### A wanted volume per atom for In (I4/mmm): finding the right pressure

For In (I4/mmm), a volume per atom of 26.3 Å³ is wanted, with a tolerance of 0.1 Å³. The pressure is changed from run to run, and the volume per atom is calculated each time with RPBE in GPAW 26.7.0. It should be kept in mind that runs are possible at 0, 1, 2, 3 and 4 GPa and at no other settings.

First, the calculation is run at 0 GPa, giving 28.3 Å³. The result obtained so far is too high. This can be corrected by using the fact that pressure lowers the volume per atom. On that basis 2 GPa is chosen, giving 26.8 Å³. A linear estimate from the last two runs puts the target at about 2.7 GPa. Since the nearest setting that can be used is 3 GPa, the next run is made there. It gives 26.2 Å³. The required accuracy has been reached, and the search is finished with three runs.